### Searching crystals that contain gallium for a wanted formation energy

The target is a formation energy of −0.50 eV/atom, within 0.05 eV/atom, among 9 crystals that contain gallium. Each candidate's formation energy is calculated in turn with LDA in SIESTA.

Earlier calculations already give the mean nearest-neighbour distance of every candidate. They are listed below.

```
candidate	structure	mean nearest-neighbour distance (Å)
Al3GaIn2P6	Cm	2.380
Al3GaB2N6	Cm	1.639
Sc2GaInSe6	R3	2.607
Al4Ga4Sb5As3	P3m1	2.534
Al2Ga3InP3N3	P31m	2.067
YAl2GaN4	C2/m	2.044
Ga4SbAsP2	Cm	2.390
ZnAl2Ga2CdO8	Imm2	1.936
GaSi	zinc blende	2.410
```

For crystals that contain gallium, earlier results show a higher formation energy mostly in those with a larger mean nearest-neighbour distance. The search follows this.

The search begins with Ga4SbAsP2, whose formation energy is −0.28 eV/atom.

Since the value is too high, the next choice is Al2Ga3InP3N3, whose mean nearest-neighbour distance is smaller at 2.067 Å. The result is −0.62 eV/atom.

Since the value is too low, the next choice is Al3GaIn2P6, whose mean nearest-neighbour distance is larger at 2.380 Å. The result is −0.42 eV/atom.

The search is done and did not find the crystal. Judging from the rule and the three runs made, it should have a mean nearest-neighbour distance between 2.067 Å and 2.380 Å, and none of the candidates not yet tried lies between those values. Of what was computed, Al3GaIn2P6 came closest at −0.42 eV/atom.